Search over strain along [001] under uniaxial stress for a set density in SnPbO3 (cubic perovskite)

CHGNet 0.3.0 calculations in the chgnet package are used to find the strain along [001] under uniaxial stress that gives SnPbO3 (cubic perovskite) a density of 8.88 g/cm³. A result within 0.01 g/cm³ counts as a match. No setting other than -2, -1, 0, +1 and +2 % is open for a run.

First run: 8.76 g/cm³ at +2 %. So far the result is too low. Since stretching a crystal usually lowers its density, the search moves to +1 %. The value there is 8.80 g/cm³. A straight line through the last two runs reaches the target at about −1.0 %. The nearest available setting is −1 %. It gives 8.87 g/cm³. That is within the allowed distance from 8.88 g/cm³. The search is complete.